## Finding the biaxial strain in the (001) plane that gives LaZr3Si4 (Pm) the wanted volume per atom

Goal: find the biaxial strain in the (001) plane at which LaZr3Si4 (Pm) has a volume per atom of 19.14 Å³, give or take 0.03 Å³. Method: PET-MAD-S 1.6 in UPET. The settings we could run are -2.25, -1.5, -0.75 and 0 %. Nothing in between was computed.

The first calculation, at 0 %, gives 19.50 Å³. The value so far is too high. Since stretching a crystal usually gives it more volume, the next run goes to -0.75 %, which gives 19.32 Å³. A linear estimate gives about -1.50 %. The closest available setting is -1.5 %, with 19.14 Å³. That is within the tolerance, so the search stops here.